Dependence of the mean nearest-neighbour distance of Ta5W2C7 (R-3m) on pressure

At what pressure does the mean nearest-neighbour distance of Ta5W2C7 (R-3m) reach 2.208 Å within 0.001 Å? Runs with PBE in the unnamed plane-wave code settle this. Calculations are available only at 0, 2.5, 5 and 10 GPa, so the answer must be chosen from these settings.

At 0 GPa, the starting point, the result is 2.213 Å. The value so far is too high. Since pressure usually brings the atoms closer together, the next run uses 2.5 GPa, which gives 2.208 Å. This meets the target of 2.208 Å within the tolerance, and no further runs are needed.